The share of P replaced by N at which GaP (zinc blende) reaches a target lattice parameter a

At which share of P replaced by N does the lattice parameter a of GaP (zinc blende) come to 5.077 Å, within 0.050 Å? We determine this with PET-MAD-S 1.6 in UPET 0.3.1. Only the settings 0, 25, 50, 75 and 100 % are open to calculation.

Our first run uses 25 % and returns 5.215 Å. Since the result is too high and one run does not fix the direction, a second run follows at 50 %. It gives 4.983 Å. The search ends without a match. Between 25 % and 50 % the results pass 5.077 Å, but neither is close enough. The best of them is 50 %, which gives 4.983 Å. Interpolating linearly between the two results gives roughly 40 % for the target.